At which biaxial strain in the (0001) plane does the minimum direct gap of Si3Ge3N8 (P-6) come to 3.15 eV, within 0.02 eV? Calculations with PBE in CP2K answer this. The accessible settings are limited to -3, -2, -1 and 0 %.

A first calculation at 0 % returns 2.97 eV. The extreme setting used first gave a value below the target, so the search continues on one side only, with −1 %. The result is 3.16 eV. This satisfies the tolerance, so no further runs are needed. Total: two runs. For reference, interpolating between runs gives about −0.95 % for exactly 3.15 eV.